### Crystals that contain barium: search for a given minimum direct gap

We searched 8 crystals that contain barium for one with a minimum direct gap of 2.0 eV (within 0.1 eV). Candidates were calculated one after another with optB88-vdW in CP2K. All calculations started from structures that had been relaxed with PBEsol. For each candidate, the mean atomic mass was known beforehand:

```
candidate          structure  mean atomic mass (u)
BaHfS3                I4/mcm                    82
Ba2ZrTiO6             P4/mmm                    51
Ba3ZrTi2O9              P4mm                    50
BaCa2As2               P-3m1                    73
BaCd2As2               P-3m1                   102
Ba2TaBiO6               C2/m                    76
Ba2ZnWO6               Fm-3m                    62
BaHfS3      cubic perovskite                    82
```

We used a trend from earlier results for crystals that contain barium: those with a higher mean atomic mass mostly have a smaller minimum direct gap. First calculated was BaCa2As2, with a minimum direct gap of 1.5 eV. Too low. The next candidate, Ba2ZrTiO6, had a lower mean atomic mass of 51 u and came out at 2.0 eV. So this was the crystal in question, found after two runs.